**Tuning the share of Li replaced by Na to reach a chosen band gap in LiF (rock salt)**

Here is the question. At which share of Li replaced by Na does the band gap of LiF (rock salt) reach 6.068 eV, within 0.100 eV? We answer it with PBE calculations in VASP. Nothing between the listed points is computed. The available settings are 0, 25, 75 and 100 %.

At 0 %, the first run gives 8.883 eV. With the extreme setting yielding an excessive value in the first run, the remaining candidates all lie on a single side. The subsequent calculation at 75 % returns 6.433 eV. Still short of the target, though moving the right way. At 100 % we get 6.089 eV. This meets the target 6.068 eV within the tolerance. No more runs are needed.